**Finding the biaxial strain in the (001) plane that gives ZnO (zinc blende) a chosen volume per atom**

The aim is to find the biaxial strain in the (001) plane at which ZnO (zinc blende) has a volume per atom of 11.56 Å³, within 0.01 Å³. The runs use PET-OMAD-S+D3(BJ) in UPET 0.3.1. Runs can be made at -2, -1, 0, +1 and +2 % only.

The first run, at 0 %, gives 11.58 Å³.

The result so far was too high. Since stretching a crystal usually gives it more volume, the next run used −1 %. It gave 11.53 Å³. Neither −1 % nor 0 % gives a result within the tolerance, although the target of 11.56 Å³ lies between them. They are neighbouring settings. The closer value, 11.58 Å³, belongs to 0 %. A straight line between the two results reaches the target at about −0.4 %.